## Choosing from crystals that contain selenium on the basis of density

This entry seeks a crystal with a density of 3.072 g/cm³, within 0.200 g/cm³, among 12 crystals that contain selenium. Each candidate is calculated in turn with PET-MAD-S 1.6+D3(BJ), using UPET.

Each candidate's mean atomic mass, known beforehand, is given in the table below.

\begin{tabular}{lrr}
\hline
candidate & structure & mean atomic mass (u) \\
\hline
AlPSe2S2 & P-4 & 46.67 \\
Bi3SbTe3Se3 & Pm & 136.84 \\
Hg4Se3S & Cc & 133.92 \\
Ga2In2TeSe3 & P3m1 & 91.70 \\
W4SeS7 & R3m & 86.56 \\
ZnIn2Se4 & I-4 & 87.27 \\
In6Te2SeS3 & Cm & 93.27 \\
Rb4SeS & P4/mmm & 75.48 \\
Hg7Se3S4 & R3m & 126.38 \\
WMoSe4 & Pmmn & 99.28 \\
WMoSe3S & Pmn2\_1 & 91.46 \\
Bi2TeSeS & C2/m & 131.32 \\
\hline
\end{tabular}

For crystals that contain selenium, earlier calculations indicate that the density is mostly higher where the mean atomic mass is higher. The selection of candidates follows this trend. Starting with Bi3SbTe3Se3, one obtains 7.266 g/cm³. The value lies above the target, so Rb4SeS, whose mean atomic mass of 75.48 u is lower, is calculated next, giving 3.134 g/cm³. That result is within the tolerance, and this crystal is therefore the one sought.